Target: a volume per atom of 20.632 Å³ ± 0.080 Å³ for W4TeSe7 (Cm). Setting varied: biaxial strain in the (100) plane. Method: PBE+D3(BJ), run in VASP. Only the settings -2.4, -1.2, 0, +1.2 and +2.4 % are available for runs.

At 0 % the first run gives 20.442 Å³. +1.2 % is chosen next, because the value is too low and stretching a crystal usually gives it more volume. It gives 20.835 Å³. Result: no setting qualifies. The neighbours 0 % and +1.2 % bracket 20.632 Å³ without reaching the tolerance. 0 % is nearer, with 20.442 Å³. On a straight line between them, 20.632 Å³ is reached at about +0.6 %.